**Targeting a prescribed volume per atom of CoNiPt2 (P3m1) via the biaxial strain in the (0001) plane**

We determine the biaxial strain in the (0001) plane at which the volume per atom of CoNiPt2 (P3m1) reaches 13.37 Å³ within 0.05 Å³, using PET-OMat-S calculations in UPET 0.3.1. Calculations are available only at the following settings: -3, -1.5, 0, +1.5 and +3 %.

The first setting, 0 %, yields 13.60 Å³.

The current value is too high. Since stretching a crystal usually gives it more volume, the next run uses −1.5 % and gives 13.37 Å³. This meets the target of 13.37 Å³ within tolerance, and the search stops.